This section searches 13 crystals of space group Pmmm for a mean nearest-neighbour distance of 2.6303 Å within 0.0400 Å, calculating one candidate at a time with PET-OMat-S in UPET 0.3.1.

Known values of the mean atomic mass for the candidates are as follows.

| candidate | mean atomic mass (u) |
|---|---|
| Sc2GaInN4 | 41 |
| Pb4SeS3 | 125 |
| CoNiAuSn | 108 |
| MgAl3B8 | 16 |
| Cr3GaB4 | 34 |
| TaMnB4 | 47 |
| ZrHfMo2O8 | 49 |
| NbCr3C4 | 37 |
| GaNi2Cu2Ag3 | 80 |
| TiCoRuMo | 76 |
| Ta2ZnPb | 159 |
| PdPt3 | 173 |
| ZrNbSiGe | 71 |

Among crystals of space group Pmmm, a higher mean atomic mass has mostly gone with a larger mean nearest-neighbour distance in earlier results, and the choice is made accordingly. The search begins with PdPt3. Its mean nearest-neighbour distance is 2.7972 Å. The value lies above the target. Choosing a lower mean atomic mass, the next candidate is Ta2ZnPb at 159 u, giving 2.8537 Å. Contrary to expectation, the calculation for Ta2ZnPb moves the result away from the target. The mean atomic mass is therefore not decisive by itself. The search is continued. Being above the target, the result points to a crystal with a lower mean atomic mass. For Pb4SeS3, with 125 u, the calculation gives 3.0096 Å. The rule of thumb fails for Pb4SeS3, whose result moved away from the target. Factors other than the mean atomic mass evidently contribute, and further candidates are examined. Since the value is too high, the search moves to a lower mean atomic mass and takes GaNi2Cu2Ag3 (80 u), which yields 2.6124 Å. The crystal thus meets the target of 2.6303 Å, and no further candidate is examined.